Screening crystals of space group P-6m2 that contain copper for a given maximum zone-centre phonon frequency without LO shift

Among 9 crystals of space group P-6m2 that contain copper, which has a maximum zone-centre phonon frequency without LO shift of 432.01 cm⁻¹, within 9.00 cm⁻¹? To find out, we calculated the maximum zone-centre phonon frequency without LO shift of one candidate at a time with PET-OMAD-S in UPET. For all candidates, the mean atomic mass is already known. The values are given in the following table.

```
candidate  mean atomic mass (u)
Li6GaCu                   21.86
HfTaCu2                  121.63
Sc2CuGeN4                 35.26
Cu3AsP                    59.31
Cu6RhIr                   84.55
Cu2TeSe                   83.42
InCuAu2                  143.08
InCuAg2                   98.53
Li2TlCuS2                 57.65
```

Earlier results for crystals of space group P-6m2 that contain copper show that those with a higher mean atomic mass mostly have a lower maximum zone-centre phonon frequency without LO shift. We use this to guide the choice of candidates.

For the first candidate, Sc2CuGeN4, the calculation yields a maximum zone-centre phonon frequency without LO shift of 613.79 cm⁻¹. This is above the target, so we turned to Cu6RhIr, whose mean atomic mass of 84.55 u is higher. Its result is 263.88 cm⁻¹. The linear estimate based on the last two results is a mean atomic mass of about 60.87 u. We therefore calculated Cu3AsP, whose mean atomic mass of 59.31 u is the closest among those left, and obtained 425.57 cm⁻¹. This crystal therefore meets the requirement, and no further candidates need to be calculated.